The aim is to find which of 10 crystals that contain tungsten has a formation energy of -2.65 eV/atom, within 0.09 eV/atom. The formation energy is calculated for one candidate at a time with r2SCAN in VASP 6.6.1. Known values of the mean atomic mass for all candidates are given in the table.

```
candidate	mean atomic mass (u)
Nb3W3C5 (Cm)	81
Ti2WSi3Ge3 (C2)	65
Hf2WSiO8 (R3m)	58
Zr2W3MoN6 (Cm)	76
Ni4WMo3Se16 (C2)	82
Ta5W3 (P2/m)	182
Ta2NbWO8 (P-1)	64
Ta4WC5 (R-3m)	97
TaNbW2C4 (P2/m)	86
TaWMo2As2P2 (Pmm2)	96
```

For crystals that contain tungsten, a higher mean atomic mass has in earlier results usually been accompanied by a higher formation energy. The next candidate was selected accordingly.

Nb3W3C5 is calculated first and gives -0.31 eV/atom.

The value exceeds the target. The next candidate therefore has a lower mean atomic mass: Hf2WSiO8, at 58 u, which gives -2.79 eV/atom.

The straight line through the two latest results indicates a mean atomic mass of about 59 u. Among those left, Ta2NbWO8, at 64 u, is nearest. It yields -2.61 eV/atom.

This crystal is therefore the one sought.